Target: a maximum atomic spin moment of 0.989 μB for VCo2NiSi2 (Pmc2_1), within 0.006 μB. The biaxial strain in the (001) plane is varied, and each run is calculated with LDA in CP2K. The calculations use structures relaxed with PBE. Only the settings 0, +0.8, +1.6 and +2.4 % are accessible to the calculations.

We start at 0 % and obtain 0.962 μB. With the value of the first run too low at the extreme setting, the search can proceed in one direction only. It continues with +1.6 %, giving 1.026 μB. By linear estimate from the last two runs, the target lies at about +0.68 %. The run at +0.8 %, the nearest setting available, gives 0.992 μB. With the target of 0.989 μB met within tolerance, no further run is needed. The search took three runs.